### Screening films that contain nitrogen by ionisation energy

Which of the 12 films that contain nitrogen reaches an ionisation energy of 6.91 eV, within 0.09 eV, follows from calculations with r2SCAN in VASP, run for one candidate at a time. The crystal structures come from an earlier relaxation with a different method, PBE.

The table below lists the band gap for each candidate, taken from earlier calculations.

| candidate | crystal structure | film | band gap (eV) |
|---|---|---|---|
| YScN2(110) | P4/mmm | 11.8 Å | 0.464 |
| Al5Ga3In2N10(11-20) | – | 8 Å, In at the surface | 1.584 |
| MgTiN2(001) | Pnma | 10.7 Å | 1.499 |
| ScN(001) | – | 14 Å, Sc at the surface | 0.347 |
| GaN(110) | zinc blende | 4.8 Å | 1.487 |
| Sc3AlN4(11-20) | R-3m | 7.8 Å | 0.577 |
| Sc2AlN3(10-10) | P-3m1 | 10.8 Å | 1.159 |
| LuN(001) | – | 10 Å, Lu at the surface | 0.727 |
| BN(110) | zinc blende | 9.0 Å | 2.899 |
| Ga2AsN(11-20) | P3m1 | 3.6 Å | 2.372 |
| Sc2Al3GaN6(100) | C2/m | 13.6 Å | 1.118 |
| YSc5N6(100) | C2/m | 20.6 Å | 0.241 |

In earlier results for films that contain nitrogen, the ionisation energy is mostly higher when the band gap is larger. The candidates are chosen with this in mind.

A calculation for YScN2(110), the first candidate, gives an ionisation energy of 3.34 eV.

That is too low, so the next candidate has a larger band gap: BN(110), with a band gap of 2.899 eV. It gives 6.91 eV.

The search ends here, after two runs, with this crystal as the answer.